Here the task is to find which share of P replaced by As gives B2PN (P3m1) a density of 3.64 g/cm³, within 0.08 g/cm³, and GFN1-xTB calculations in tblite do the work. Keep in mind, though, that runs are possible at 0, 33.3, 66.7 and 100 % and nowhere in between.

We start at 66.7 %, which gives 4.19 g/cm³. Too high, but one run alone doesn't show the direction, so we try 100 % next and get 4.70 g/cm³. Following a straight line through the last two results lands us near 31 %. Running at the closest setting, 33.3 %, we get 3.66 g/cm³. This lands close enough to 3.64 g/cm³, so we are done after three runs.